**Biaxial strain in the (001) plane as a control parameter for the mean nearest-neighbour distance of Ba2YNbO6 (Fm-3m)**

We want to find the biaxial strain in the (001) plane at which Ba2YNbO6 (Fm-3m) has a mean nearest-neighbour distance of 2.222 Å, to within 0.001 Å. The calculations are done with r2SCAN in VASP 6.6.1. No settings other than -0.75, 0, +0.75 and +1.5 % can be used for a run.

The starting point is 0 %, with a result of 2.219 Å.

Known from physics: stretching a crystal usually moves its atoms apart. With the current value too low, the search moves to +0.75 % and obtains 2.222 Å.

The target is reached within the tolerance after two runs, and the search is complete.